The aim of this search is the pressure that brings the density of Sn3Bi2 (Pn-3m) to 6.89 g/cm³ within 0.02 g/cm³. All runs use PET-MAD-S 1.6 in UPET. Runs are possible only at 0, 0.5, 1 and 2 GPa, so the answer has to come from these settings.

I started at 2 GPa, which gives 7.06 g/cm³. The value so far was too high. Since pressure raises the density, I moved to 0.5 GPa, on the side this points to, and obtained 6.79 g/cm³. The linear estimate from the last two runs is about 1.06 GPa. At 1 GPa, the nearest setting I can use, the result is 6.89 g/cm³. Since this is within the tolerance, no further runs were needed.